Goal: among 11 crystals of three elements, find one whose effective hole mass is 1.2 mₑ, allowing 0.1 mₑ either way. We run HSE06 in VASP 6.6.1 for one candidate at a time. Before these calculations, all structures were relaxed with PBEsol. We start from the minimum direct gap of the candidates, which earlier calculations have already provided.

```
candidate	structure	minimum direct gap (eV)
ZnCd3Te4	P-43m	1.743
CaTiO3	Amm2	4.481
MgTiN2	I-42d	3.869
Mg2GeO4	spinel	5.140
PbTiO3	Amm2	3.476
ZnCd3Se4	P-43m	1.734
Zn6TeS5	P31m	2.964
Al3AsP2	P3m1	3.250
InBN2	P3m1	1.903
LiHS	Pmc2_1	4.677
KTlO	C2/m	2.664
```

To choose among the candidates, we lean on earlier results for crystals of three elements. In those, a larger minimum direct gap mostly came with a larger effective hole mass.

1. Our first calculation is for MgTiN2. The result is 1.9 mₑ.
2. Too high, so the next candidate should have a smaller minimum direct gap. We take KTlO (2.664 eV) and get 1.3 mₑ.

This is close enough to the target of 1.2 mₑ, so the search ends with this crystal after two runs.